# Finding the uniaxial strain along z that gives CdSe (zinc blende) a target volume per atom

Which uniaxial strain along z gives CdSe (zinc blende) a volume per atom of 30.29 Å³, to within 0.06 Å³? Runs with PBE in the unnamed code settle the question. For this task, you pick your runs from -3, -2.5, -2, -1.5, -1, -0.5, 0, +0.5, +1, +1.5, +2, +2.5 and +3 % and from nothing else.

You start at -2.5 % and obtain 29.00 Å³. The current value is too low. From physics we know that stretching a crystal usually gives it more volume, so -1.5 % is the sensible next choice. It yields 29.29 Å³.

A straight line through the last two runs reaches the target at about +1.95 %. The nearest available setting is +2 %, which gives 30.33 Å³. With this result the search is complete.